Selection from crystals of space group P3m1 on the basis of elastic constant C33

The task is to find which of 13 crystals of space group P3m1 has an elastic constant C33 of 260.3 GPa, to within 10.0 GPa. The elastic constant C33 is calculated for one candidate at a time with AM05 in SIESTA 5.4.2.

Values of volume per atom from earlier calculations are available for all candidates and are given here.

```
candidate    volume per atom (Å³)
ZnSiN2                      10.47
GaIn2Sb3                    33.38
Zn2HgS3                     21.82
RbAu3PBr                    28.42
TiHgN2                      14.15
AlGaSbAs                    26.07
WMoN2                       11.58
Rb2Au6P2IBr                 30.42
Zn6Se5S                     22.01
MgCdO2                      14.35
AlGaInAs3                   24.94
MgZnO2                      12.04
CdCuS2                      20.80
```

Earlier results for crystals of space group P3m1 show that those with a larger volume per atom mostly have a lower elastic constant C33. This guides the choice of candidates. The first candidate is AlGaSbAs, with an elastic constant C33 of 127.2 GPa. The value falls short of the target. We therefore moved to Zn2HgS3, whose volume per atom is smaller at 21.82 Å³, and obtained 122.1 GPa. Contrary to the rule of thumb, Zn2HgS3 took the value further from the target, which shows that more than the volume per atom is involved. Next comes MgCdO2, chosen for its smaller volume per atom of 14.35 Å³ because the last result was too low, and it yields 169.6 GPa. This is below the target, so a crystal with a smaller volume per atom was chosen next: WMoN2, whose volume per atom is 11.58 Å³. It gives 681.4 GPa. From the last two results, a linear estimate puts the target at a volume per atom of roughly 13.86 Å³. Among those left, TiHgN2 is nearest with 14.15 Å³. It yielded 253.9 GPa. That matches the target of 260.3 GPa, so this is the crystal being looked for.